The question here was which of the 14 crystals that contain zinc reaches a band gap of 2.5 eV to within 0.1 eV. I used r2SCAN in the unnamed plane-wave code and calculated the candidates one after the other.

I started from earlier calculations of the volume per atom, which I collected for all candidates in this table:

```
candidate             volume per atom (Å³)
Mg3Zn2O5 (I4/mmm)                    9.477
Li2ZnSiSe2S2 (C2)                   20.659
ZnAlGaO4 (R3m)                      10.272
ZnHgSe2 (Cm)                        25.954
ZnH4SeN2 (P2_1)                     11.280
MgHf4ZnI2N6 (I4/mmm)                14.985
Zn2CuAg (P4/mmm)                    13.959
ZnCd2Se2S (I-4m2)                   25.559
ZnTlAsSe (R3m)                      26.898
ZnHg3Te2S2 (Cm)                     28.653
MgZn3SeS3 (P3m1)                    21.121
MgZn5Te6 (P-31m)                    24.194
SrZnF4 (Cmc2_1)                     13.666
ZrZn2AuPd4 (R-3m)                   15.771
```

I chose the next candidate based on earlier results for crystals that contain zinc, where a larger volume per atom usually comes with a smaller band gap.

My first calculation was for MgHf4ZnI2N6, with a result of 0.0 eV.

The value was too low. I therefore picked Mg3Zn2O5, with a smaller volume per atom of 9.477 Å³, and got 2.8 eV.

The straight line through the two most recent results meets the target at a volume per atom of about 10.067 Å³. The nearest candidate still left was ZnAlGaO4 (10.272 Å³), which gave 2.5 eV.

This crystal is the one I was looking for, so the search ended there.